Question: which pressure brings the change in volume per atom of Al4C3 (R-3m) to -7.202 %, within 0.300 %? We use PET-OMat-S calculations in UPET to find out. You can run the calculation at 4, 8, 12 and 16 GPa, but at no other setting.

The search starts at 12 GPa, with a result of -6.497 %. This is too high. One run does not show which way to go. So we make a second run at 16 GPa. It gives -8.245 %. We stop here. The target of -7.202 % lies between the values from 12 GPa and 16 GPa, and no setting lies between them. Both values are outside the tolerance. 12 GPa comes closest with -6.497 %. Interpolation gives an estimate of about 13.6 GPa.